The question is which of 15 crystals that contain tin has a maximum zone-centre phonon frequency without LO shift of 954 cm⁻¹, within 30 cm⁻¹. To answer it, the maximum zone-centre phonon frequency without LO shift is calculated with PET-MAD-S 1.6+D3(BJ) in UPET, one candidate after the other. The mean nearest-neighbour distance of each candidate is known from earlier calculations and is listed below.

| candidate | structure | mean nearest-neighbour distance (Å) |
|---|---|---|
| PtSnS4 | C2/m | 2.42 |
| MoSnS4 | I-4 | 2.28 |
| SnPb3I8 | P2/m | 3.22 |
| Si4SnC5 | R3m | 1.90 |
| Nb2Sn3S10 | C2/m | 2.49 |
| HfSn3SeS7 | P3m1 | 2.57 |
| Sn3Se4S2 | R3 | 2.64 |
| Pt2SnSe4S2 | C2 | 2.47 |
| Ca2ZrSnO6 | Fm-3m | 2.19 |
| SiSnC2 | R3m | 1.95 |
| Sn2Se3S | C2/m | 2.64 |
| RuSn2 | rutile | 2.59 |
| SnAs2H22C16Br6F2 | P-1 | 1.39 |
| ZnSnN2 | R3m | 2.03 |
| GeSnS4 | P2/m | 2.46 |

The choice here is guided by earlier results for crystals that contain tin: a larger mean nearest-neighbour distance mostly comes with a lower maximum zone-centre phonon frequency without LO shift.

The search begins with GeSnS4. Its maximum zone-centre phonon frequency without LO shift is 379 cm⁻¹.

To bring the value up, the search moves to a smaller mean nearest-neighbour distance. With 2.03 Å, ZnSnN2 is chosen, and it gives 666 cm⁻¹.

Next comes SnAs2H22C16Br6F2, whose mean nearest-neighbour distance of 1.39 Å is closest to the linear estimate of 1.60 Å. Its result is 3198 cm⁻¹.

A linear estimate from the last two results places the target near a mean nearest-neighbour distance of 1.96 Å. The closest remaining candidate is SiSnC2 (1.95 Å), which yields 827 cm⁻¹.

A linear estimate based on the last two results points to a mean nearest-neighbour distance of about 1.92 Å, and Si4SnC5, the nearest remaining candidate at 1.90 Å, yields 944 cm⁻¹.

This is the crystal that was sought, and no further candidates need to be checked.